This memo describes a search for the pressure at which Os (hcp) has a Fermi velocity of 8.21 ×10⁵ m/s, within 0.01 ×10⁵ m/s. Each run is a calculation with r2SCAN in the unnamed plane-wave code. Only the settings 0, 1.5, 3, 4.5 and 6 GPa can be used for the calculations.

A first run at 3 GPa gives 8.28 ×10⁵ m/s. The value is above the target. With only one run it is not yet clear which direction lowers it, so the next run is at 4.5 GPa, which gives 8.31 ×10⁵ m/s. A straight line through the last two runs reaches the target at about -0.5 GPa. The nearest available setting is 0 GPa, which gives 8.21 ×10⁵ m/s. With this result inside the tolerance, the search for 8.21 ×10⁵ m/s is complete after three runs.

The following table gives each run in turn, in the same order as the calculations were done.

| pressure (GPa) | mean Fermi velocity (×10⁵ m/s) |
|---|---|
| 3 | 8.28 |
| 4.5 | 8.31 |
| 0 | 8.21 |